## Finding a wanted minimum direct gap among crystals of space group I4/mmm

The task is to find which of 11 crystals of space group I4/mmm has a minimum direct gap of 3.738 eV, within 0.200 eV. The minimum direct gap is calculated for one candidate at a time, with HSE06 in VASP 6.6.1. All structures had first been relaxed with r2SCAN. The mean atomic mass needs no calculation here. The known values are listed below.

```
candidate,mean atomic mass (u)
Mg6CdO7,26.45
Ca2SiO4,24.61
BaMg2As2,67.16
BaBe2P2,43.46
Sr2SiO4,38.19
Ba2SiO4,52.39
ZnSn4Se5,93.51
InS,73.44
Ge3Te2Se,92.01
BaMg2Sb2,85.89
La2MgO4,52.30
```

Earlier results for crystals of space group I4/mmm show a trend. Those with a higher mean atomic mass mostly have a smaller minimum direct gap. This guides the choice. The rule applies only to crystals of space group I4/mmm.

First candidate: BaMg2As2. The calculation gives 1.780 eV.

The result is below the target. So a crystal with a lower mean atomic mass comes next: Sr2SiO4, at 38.19 u. It yields 6.242 eV.

A straight line through the last two results puts the target at a mean atomic mass of about 54.45 u. Of the remaining candidates, Ba2SiO4 comes nearest, at 52.39 u. It gives 4.733 eV.

After three runs, the search stops. The wanted crystal should have a mean atomic mass from 52.39 u to 67.16 u. That follows from the results and the rule used so far. No candidate left to try lies in this interval. The closest result is that of Ba2SiO4, with 4.733 eV.